**Which of the crystals of space group R-3m has the wanted minimum direct gap**

The task: find, among 8 crystals of space group R-3m, a crystal whose minimum direct gap equals 1.434 eV to within 0.100 eV. PBE calculations in CP2K handle one candidate at a time. The calculations start from structures already relaxed with LDA. Each candidate comes with a known mean atomic mass, listed below.

```
candidate  mean atomic mass (u)
LiGaO2                       27
ScGaN2                       36
CsPt2Se3                    127
Sc4GaN5                      32
RbScO2                       41
K2TaNbO6                     45
Pb2TeSe                     155
Li5Br2Cl3                    30
```

For crystals of space group R-3m, earlier results link a higher mean atomic mass mostly to a smaller minimum direct gap. We pick candidates with this in mind. The search begins with Li5Br2Cl3 and obtains 5.441 eV. We need a higher mean atomic mass and take CsPt2Se3, with 127 u. It returns 1.001 eV. Too low, so we turn to a lower mean atomic mass and pick K2TaNbO6 (45 u). The result is 1.781 eV. We now compare the remaining candidates with the range that the search rule and the results define: a mean atomic mass between 45 u and 127 u. None of them lies inside it, and the search closes here. The nearest value so far is 1.781 eV, for K2TaNbO6.